For BaSrRu2O6 (P4/mmm), the biaxial strain in the (001) plane is varied until the mean nearest-neighbour distance comes to 2.1198 Å within 0.0007 Å. Runs use VASP with PBEsol. The available settings are -1.5, -1, -0.5 and 0 %. Runs at other settings are not possible.

A first run at 0 % yields 2.1284 Å.

It is known that stretching a crystal usually moves its atoms apart. As the value so far is too high, -0.5 % is chosen next and yields 2.1252 Å.

A straight line through the last two runs reaches the target at about -1.34 %. The nearest available setting, -1.5 %, gives 2.1149 Å.

The linear estimate from the last two runs is about -1.02 %. The next run uses the nearest available setting, -1 %, and gives 2.1200 Å.

This is within the tolerance, so the search ends.